This search covers 13 crystals that contain aluminium. The aim is a minimum direct gap of 1.384 eV, within 0.100 eV, calculated with r2SCAN in VASP, one crystal after another. The structures come from an earlier relaxation with PBEsol, a different method from the one used here.

The mean atomic mass is already known for every candidate:

```
candidate   structure  mean atomic mass (u)
Al4As3P          Amm2                  45.5
AlIn5P6         P-4m2                  65.6
MgAlGaO4          R3m                  26.4
AlInO3       P6_3/mmc                  38.0
La2ScAlO6       P-6m2                  44.6
AlGaInN3         C2/m                  42.3
Al7GaN8            Cm                  23.2
LaAl2BO6          R32                  30.0
Y2ScAlO6         I4/m                  34.6
LaYAl2O6          R32                  37.8
AlIn3O6            R3                  46.7
La2ScAlO6         R-3                  44.6
Al3GaIn2N6         Cm                  38.7
```

For crystals that contain aluminium, earlier results link a higher mean atomic mass to a smaller minimum direct gap in most cases. That guides which candidate comes next.

First candidate: AlIn3O6. Its minimum direct gap comes out at 2.517 eV.

Above target, so a higher mean atomic mass is next: AlIn5P6 (65.6 u) gives 1.450 eV.

This is the crystal we want, and the search ends.